The aim was a density of 5.106 g/cm³ for InAlSb2 (P3m1), with a tolerance of 0.005 g/cm³, reached by varying the biaxial strain in the (0001) plane. All runs were done in UPET at the PET-OMAD-S level. Runs were available for -1.5, -1, -0.5 and 0 %, and only for these.

At 0 %, the starting point, the result was 5.037 g/cm³. The value so far was too low. Because stretching a crystal usually lowers its density, the next run used -1 %, which gave 5.108 g/cm³. This result, 5.108 g/cm³ at -1 %, met the target, and the search stopped after two runs. Interpolation between the runs put exactly 5.106 g/cm³ at about -0.972 %.